Among 9 crystals of two elements, we look for one with a shear modulus of 32.07 GPa within 2.00 GPa, calculating the shear modulus with PET-OMat-S in UPET for one candidate at a time.

The table below collects the mean nearest-neighbour distance of every candidate from earlier calculations.

| candidate | mean nearest-neighbour distance (Å) |
|---|---|
| ThAl (Cmcm) | 2.9226 |
| Co9Pd (Amm2) | 2.4607 |
| Si5Pb (P-1) | 2.4064 |
| Zn3Ni (Cu3Au type) | 2.6479 |
| V7Fe6 (R-3m) | 2.3798 |
| Ti3Co (P4/mmm) | 2.6458 |
| Th5Sn3 (P6_3/mcm) | 3.2175 |
| MoTe2 (Pa-3) | 2.7721 |
| MnCu5 (Cmmm) | 2.5611 |

Earlier results establish a rule that holds for crystals of two elements: as the mean nearest-neighbour distance rises, the shear modulus mostly falls. This rule steers the search.

For the first candidate, Si5Pb, the calculation yields 39.88 GPa. To bring the result down, we take a crystal with a larger mean nearest-neighbour distance, namely MnCu5 at 2.5611 Å. Its result is 48.45 GPa. For MnCu5, the result departs from the target despite the rule of thumb. The mean nearest-neighbour distance alone does not determine the outcome. We continue with MoTe2, whose mean nearest-neighbour distance is larger at 2.7721 Å, because the last result is too high. This yields 27.24 GPa. A linear estimate from the last two results places the target near a mean nearest-neighbour distance of 2.7241 Å. The nearest remaining candidate is Zn3Ni (2.6479 Å), which yields 33.82 GPa. The value lies within the tolerance, so this is the crystal in question and no further candidates need checking.